### Target formation energy among crystals that contain aluminium

The aim is to find, among 12 crystals that contain aluminium, a crystal whose formation energy is −0.3086 eV/atom within 0.0300 eV/atom. Each candidate is calculated in turn with vdW-DF3-opt2 in Quantum ESPRESSO. The candidates and their known mean atomic masses are listed below.

```
candidate           mean atomic mass (u)
Al4P3N (Pm-3m)                     26.86
Al3Ga2InP6 (P3m1)                  43.42
Al2GaAg3S6 (P31m)                  53.30
AlPbTe3 (P-31m)                   123.40
ScAl2B3N6 (P31m)                   17.95
Al3Ga2InAs6 (P3m1)                 65.40
Zn2AlAgSe4 (I-42m)                 72.69
AlGaPN (P3m1)                      35.42
Zn2AlCu5 (I4/mmm)                  59.43
Al3Ga2InN6 (P3m1)                  34.94
AlGaW2S8 (Cm)                      60.07
AlGaBiP (P3m1)                     84.16
```

We rely on a trend found in earlier results for crystals that contain aluminium. A higher mean atomic mass there mostly comes with a higher formation energy. This trend informs which candidate to try.

The first calculation, for Zn2AlAgSe4, gives −0.6653 eV/atom. The value lies below the target. The next choice is AlPbTe3, with a higher mean atomic mass of 123.40 u. It gives −0.1332 eV/atom. This result is too high, so the next candidate should have a lower mean atomic mass. It is AlGaBiP, with a mean atomic mass of 84.16 u, and gives −0.1354 eV/atom. The search ended without a match after three runs. Based on the results so far and the search rule, the sought crystal should have a mean atomic mass between 72.69 u and 84.16 u. None of the untried candidates falls in this range. The closest result was that of AlGaBiP, with −0.1354 eV/atom.